The question here is at which pressure the band gap of Sr2MgWO6 (I4/m) reaches 4.95 eV, within 0.01 eV. Calculations with HSE06@PBE in GPAW 26.7.0 answer it. The structures were not relaxed with the same method. That step had been done with PBE beforehand. One thing to be aware of is that the setting cannot be varied freely. Runs are possible at 0, 5, 10 and 20 GPa and at no other values.

Starting at 0 GPa, the value is 4.75 eV. Starting at an extreme setting has a useful consequence here: the value was too low, so every remaining candidate lies on the same side. The next run used 10 GPa and returned 4.86 eV. If the value changed linearly, the target would be reached near 18.2 GPa. So the next run is at 20 GPa, the nearest setting available, giving 4.95 eV. That is close enough to 4.95 eV, so no further runs were needed.